Runs with LDA in Quantum ESPRESSO determine at which biaxial strain in the (001) plane the density of TiPbO4 (Cmmm) equals 7.229 g/cm³, within 0.020 g/cm³. Only the settings -1.2, 0, +1.2 and +2.4 % are available for runs.

At +1.2 %, the first calculation yields 7.348 g/cm³.

Because stretching a crystal usually lowers its density, a result that is too high points to +2.4 % as the next setting. That run gives 7.231 g/cm³. This value falls within the tolerance, and the search concludes.